**Locating the biaxial strain in the (0001) plane at which Si3Ge2Sn (P3m1) attains a given minimum direct gap**

For Si3Ge2Sn (P3m1), the question is which biaxial strain in the (0001) plane brings the minimum direct gap to 1.00 eV, within 0.02 eV. This is answered by calculations with PBEsol0 in PySCF. Prior to these calculations, the structures were relaxed with PBEsol. Runs are limited to 0, +1.2, +2.4 and +3.6 %, and no intermediate settings are available.

A first calculation is made at 0 % and gives 1.25 eV. At the extreme setting used first, the value was too high. Settings on one side are therefore the only ones left, and +1.2 % was tried next. It gave 1.13 eV. A linear estimate from the last two results places the target near +2.5 %. We therefore run at +2.4 %, the closest available setting, and obtain 1.00 eV. The result is within the tolerance of the target value, so no further runs are needed.